I have 12 crystals of three elements to choose from and want one with a volume per atom of 17.87 Å³, within 0.40 Å³. The volume per atom is calculated with PET-OMat-S in UPET, candidate by candidate.

The table below gives the mean atomic mass of each candidate, which is known in advance.

```
candidate           mean atomic mass (u)
Al3Ni2Ag (P4/mmm)                     51
VCo3N (Pm-3m)                         48
Al3BiAs2 (I-4m2)                      73
V3As2Se3 (P-62m)                      67
AlGa2In (Pmmm)                        70
Mg3Pd3As4 (P-43m)                     69
Al5Ni2Cu3 (P4/mmm)                    44
ScVSi4 (F222)                         35
YTiGe (P4/nmm)                        70
Al6PN5 (Cm)                           22
MnFe2Pt (P-6m2)                       90
Zr2HfN4 (I-42d)                       60
```

Earlier results for crystals of three elements show that those with a higher mean atomic mass mostly have a larger volume per atom. I use this to guide my choice.

1. First I calculate VCo3N, which gives 10.63 Å³.
2. The result lies below the target. Next I take Al3BiAs2, with a higher mean atomic mass of 73 u, and obtain 26.56 Å³.
3. Fitting a straight line through the two latest results, I estimate a mean atomic mass of about 59 u. No remaining crystal is closer than Zr2HfN4, with 60 u, which gives 15.82 Å³.
4. If I draw a straight line through the last two results, the target falls at a mean atomic mass of about 62 u. The closest remaining candidate is V3As2Se3, at 67 u, and it yields 17.79 Å³.

This crystal meets the requirement, so no further candidates need to be checked.